Among 11 crystals that contain indium, one with a band gap within 0.050 eV of 0.416 eV is sought. Calculations with r2SCAN in GPAW are run for one candidate at a time. These calculations start from structures that had already been relaxed with PBE+D3(BJ). Below, each candidate is shown with its mean atomic mass, which is available in advance.

<table>
<tr><th>candidate</th><th>mean atomic mass (u)</th></tr>
<tr><td>GaInSe2 (Cm)</td><td>85.62</td></tr>
<tr><td>InS (P6_3/mmc)</td><td>73.44</td></tr>
<tr><td>In2Se3 (P3m1)</td><td>93.31</td></tr>
<tr><td>GaInTe2 (P-6m2)</td><td>109.94</td></tr>
<tr><td>In4Se3S (P3m1)</td><td>91.03</td></tr>
<tr><td>InSe (zinc blende)</td><td>96.90</td></tr>
<tr><td>GaInSeS (P-3m1)</td><td>73.89</td></tr>
<tr><td>LiInNCl (R3m)</td><td>42.80</td></tr>
<tr><td>Zn3In2Te6 (P3m1)</td><td>108.31</td></tr>
<tr><td>In4Te2SeS (P3m1)</td><td>103.19</td></tr>
<tr><td>GaInSe2 (P-6m2)</td><td>85.62</td></tr>
</table>

Among crystals that contain indium, a higher mean atomic mass has mostly gone with a smaller band gap in earlier results, and the search uses this as a guide.

The search begins with LiInNCl, which gives 1.436 eV. With the result too high, GaInSe2 (Cm) follows, having a higher mean atomic mass of 85.62 u. It gives 0.810 eV. That is too high, so a crystal with a higher mean atomic mass comes next: In4Te2SeS, with 103.19 u. It gives 0.414 eV. With this result, the search has found its crystal.